Selecting from films with (001) faces by ionisation energy

Which of 14 films with (001) faces has an ionisation energy of 4.64 eV, within 0.10 eV? We calculate the ionisation energy one candidate at a time with HSE03 in VASP. The crystal structures were relaxed beforehand with PBEsol.

For each candidate, the band gap is known from earlier calculations and appears below.

```json
[
  {"candidate": "YSc2N3(001)", "crystal structure": "–", "film": "7 Å, Sc at the surface", "band gap (eV)": 0.67},
  {"candidate": "AgCl(001)", "crystal structure": "rock salt", "film": "10.9 Å", "band gap (eV)": 2.34},
  {"candidate": "YN(001)", "crystal structure": "–", "film": "7 Å, Y at the surface", "band gap (eV)": 1.07},
  {"candidate": "KI(001)", "crystal structure": "–", "film": "8 Å, K at the surface", "band gap (eV)": 4.50},
  {"candidate": "Gd2YN3(001)", "crystal structure": "–", "film": "7 Å, Gd at the surface", "band gap (eV)": 0.33},
  {"candidate": "PbSe(001)", "crystal structure": "rock salt", "film": "15.3 Å", "band gap (eV)": 0.97},
  {"candidate": "MgO(001)", "crystal structure": "rock salt", "film": "10.5 Å", "band gap (eV)": 4.73},
  {"candidate": "TiO2(001)", "crystal structure": "I4_1/amd", "film": "21.5 Å", "band gap (eV)": 2.57},
  {"candidate": "SnSiO4(001)", "crystal structure": "P-42_1m", "film": "11.9 Å", "band gap (eV)": 1.41},
  {"candidate": "SrO(001)", "crystal structure": "–", "film": "13 Å, Sr at the surface", "band gap (eV)": 3.27},
  {"candidate": "CaS(001)", "crystal structure": "rock salt", "film": "8.5 Å", "band gap (eV)": 3.33},
  {"candidate": "PbTe(001)", "crystal structure": "rock salt", "film": "9.6 Å", "band gap (eV)": 1.06},
  {"candidate": "SnO2(001)", "crystal structure": "Pa-3", "film": "10.2 Å", "band gap (eV)": 1.72},
  {"candidate": "ThS2(001)", "crystal structure": "Pnma", "film": "8.6 Å", "band gap (eV)": 3.67}
]
```

Earlier results for films with (001) faces show that those with a larger band gap mostly have a higher ionisation energy. We use this to guide the choice.

For CaS(001), the first candidate, we obtain 5.31 eV.

Too high. We move to TiO2(001), whose band gap is smaller at 2.57 eV, and get 6.96 eV.

The result for TiO2(001) moved away from the target, against the rule of thumb, so the band gap is not all that counts. The search goes on. We need to come down, so we try a smaller band gap: Gd2YN3(001) at 0.33 eV, which gives 2.90 eV.

Linear estimate from the last two results: a band gap of about 1.29 eV. The nearest remaining candidate is SnSiO4(001), with 1.41 eV, and it gives 6.24 eV.

A linear estimate from the last two results points to a band gap near 0.89 eV. Among those left, PbSe(001) is closest with 0.97 eV, and its result is 4.60 eV.

That lies close enough to 4.64 eV, so this is the crystal the search was meant to find.